Here the question is which of 9 crystals that contain yttrium gives a band gap of 1.15 eV. A deviation of 0.05 eV is allowed. The band gap is calculated candidate by candidate, using r2SCAN in the unnamed plane-wave code. Earlier calculations give the volume per atom of each candidate. The table lists them.

| candidate | structure | volume per atom (Å³) |
|---|---|---|
| Y2BiSb3Br2O8 | I4mm | 16.6 |
| Y3Zn2Cu | P4/mmm | 22.0 |
| Y3MgO | Pm-3m | 22.6 |
| YAl4N5 | I4/mmm | 9.9 |
| YTaO4 | Imm2 | 21.9 |
| YAl2N3 | P-3m1 | 10.3 |
| YScSb | P4/nmm | 25.6 |
| YGa3 | Cu3Au type | 19.1 |
| YAuS2 | P3m1 | 24.4 |

The choice is guided by earlier results. In crystals that contain yttrium, the volume per atom and the band gap mostly move in opposite directions. A larger volume per atom points to a smaller band gap.

YScSb is calculated first. The result is 0.00 eV. The value is too low. The next crystal, Y3Zn2Cu, has a smaller volume per atom: 22.0 Å³. It gives 0.00 eV. This lies below the target. A smaller volume per atom should help. Y2BiSb3Br2O8 is taken next, with a volume per atom of 16.6 Å³. The result is 1.18 eV. This is the crystal we were looking for.